We search 10 crystals of space group P4/mmm for one with a minimum direct gap of 7.06 eV, within 0.30 eV, computing candidates one by one with rSCAN in GPAW 26.7.0. Structural relaxation was done separately, with PBE. The candidates and their known mean atomic masses are as follows.

| candidate | mean atomic mass (u) |
|---|---|
| K2IBr | 71.25 |
| NaSnBr2Cl | 67.39 |
| NaSnIBr2 | 85.68 |
| ZrHfO4 | 55.62 |
| CaZnF4 | 30.24 |
| CaPbF4 | 53.88 |
| CaMgF4 | 23.40 |
| Ti2SnPbO6 | 51.76 |
| SrCaF4 | 33.95 |
| CaCdF4 | 38.08 |

Guiding the search is a trend seen earlier in crystals of space group P4/mmm, whose members with a higher mean atomic mass mostly show a smaller minimum direct gap. Starting from CaPbF4, the calculated minimum direct gap is 5.12 eV. The value lies below the target. Next is CaCdF4, whose mean atomic mass of 38.08 u is lower, and it gives 4.89 eV. With CaCdF4, the value moved away from the target despite the rule of thumb. Since mean atomic mass does not settle it alone, the search continues. Since the result falls short, the next pick has a lower mean atomic mass: CaMgF4 at 23.40 u, yielding 6.98 eV. With this result, the crystal that was looked for is found after three runs.